This report tracks a search: we vary the biaxial strain in the (0001) plane for WMoS4 (P-6m2) until its volume per atom reaches 16.981 Å³ within 0.060 Å³, calculating with LDA in GPAW. At present the workflow accepts just the settings 0, +1.5, +3 and +4.5 %.

Our first run uses +1.5 % and returns 17.416 Å³. The result so far is too high. Since stretching a crystal usually gives it more volume, the search moves to 0 %, which gives 17.012 Å³. The value is close enough to 16.981 Å³, so no further runs follow.